Sought: the thickness of a film with (110) faces at which Sr2SeS (P4/mmm) has an electron affinity of 2.15 eV, within 0.01 eV. Calculated with PBE in Quantum ESPRESSO 7.5. No settings other than 6.2, 9.3, 12.4 and 15.5 Å are available for runs.

At 15.5 Å the result is 2.19 eV.

Because the first run, at the end of the range, already came out too high, the search moves to the remaining side and continues with 12.4 Å: 2.15 eV.

The result is within the tolerance, and the search stops.